Finding a target elastic constant C33 among crystals that contain scandium

You wanted to know which of the 13 crystals that contain scandium has an elastic constant C33 of 77 GPa, within 10 GPa. Since the elastic constant C33 has to be calculated for one candidate at a time, I ran them one after another with PET-MAD-S 1.6 in UPET. The following table gives the formation energy of all the candidates, as found in earlier calculations.

```
candidate	formation energy (eV/atom)
Lu2ScTl9 (P-3m1)	-0.183
Sc2AlGaP4 (P4/mmm)	-0.851
YScIn2N4 (P3m1)	-0.984
Y2Sc5N7 (R-3m)	-2.113
Sc2Ga (P6_3/mmc)	-0.559
LiSc2Ga2 (P4/mbm)	-0.518
ScAlP2 (P3m1)	-0.881
CaScGaN2 (R3m)	-1.171
ScZn2Te3F (P-6m2)	-1.176
Sc2InN3 (P4/mmm)	-1.443
ScAlIn4As4N2 (P3m1)	-0.374
YScAg2H8 (I-4)	-0.246
Sc2AlInN4 (R3m)	-1.398
```

Since earlier results for crystals that contain scandium show that a higher formation energy mostly comes with a lower elastic constant C33, I let this guide the choice. My first choice was ScZn2Te3F, and its elastic constant C33 turned out to be 117 GPa. Since the result was above the target, I moved to YScIn2N4, with a higher formation energy of -0.984 eV/atom, and got 103 GPa. A linear estimate from the last two results gives a formation energy of roughly -0.627 eV/atom, so I took Sc2Ga, the nearest of those left at -0.559 eV/atom, and got 129 GPa. Contrary to the rule of thumb, Sc2Ga took the value further from the target, which shows that the formation energy does not decide everything. The search went on nonetheless. To bring the value down, the next candidate needed a higher formation energy, so I took ScAlIn4As4N2 (-0.374 eV/atom), which gave 142 GPa. The rule of thumb failed for ScAlIn4As4N2, whose result lay further from the target, so the formation energy alone does not settle it. The search continued from that point. To bring the value down, the next candidate needed a higher formation energy, so I took Lu2ScTl9 (-0.183 eV/atom), which gave 76 GPa. That matches 77 GPa, so this crystal is the one the search was after.